We searched for the strain along [100] under uniaxial stress that gave Y4AlPd4Bi (P4/m) a volume per atom of 22.744 Å³, within 0.020 Å³. The calculations used MACE-MPA-0 in MACE. The answer had to come from runs at -3, -1.5, 0, +1.5 and +3 %. Those were the only settings allowed.

At +1.5 %, the first run gave 22.683 Å³.

The current value was too low. The next step followed from the fact that stretching a crystal usually gives it more volume. We chose +3 %. It gave 22.756 Å³. This was within the tolerance. The search stopped.